## Control of the volume per atom of W3MoO12 (P4) by way of the biaxial strain in the (001) plane

The task is to determine the biaxial strain in the (001) plane that brings the volume per atom of W3MoO12 (P4) to 14.002 Å³ ± 0.030 Å³, by calculations with PBE in the unnamed plane-wave code. Runs can be performed at -3, -2, -1 and 0 % and at no other settings.

The search begins at -2 %, which gives 13.816 Å³.

It is established that stretching a crystal usually gives it more volume. With the value so far too low, the search continues at 0 %. The result is 14.213 Å³.

The last two runs, joined by a straight line, meet the target near -1.1 %. Of the available settings, -1 % is closest. It gives 14.000 Å³.

With 14.000 Å³ at -1 %, the requirement is satisfied. In total, three runs were made.